The question addressed here is which biaxial strain in the (10-10) plane gives Ga3InCu4O8 (P-3m1) an in-plane stress of 5.523 GPa, to within 0.600 GPa. Runs are carried out with SevenNet-l3i5 in SevenNet. Calculations can be run only at the following settings: -2, -1, +1 and +2 %.

A first calculation at -1 % returns -3.301 GPa. It is known that more stretching needs more tensile stress. With the present value too low, the search therefore moves to +2 %, which returns 5.891 GPa. That lies within tolerance of the target of 5.523 GPa, and the search stops after two runs. If the runs are interpolated, 5.523 GPa itself would be reached at about +1.88 %.